For SiGe3Sn4 (P3m1), which biaxial strain in the (0001) plane gives a volume per atom of 26.265 Å³, within 0.090 Å³? Each run is an LDA calculation in CP2K. The calculations can be done at -1.5, 0, +1.5 and +3 % and at no other setting.

Start at +1.5 %. Result: 27.544 Å³.

Because stretching a crystal usually gives it more volume and the current value is too high, the next setting to try is -1.5 %. This yields 26.301 Å³.

The result is close enough to the target 26.265 Å³. No further run is needed.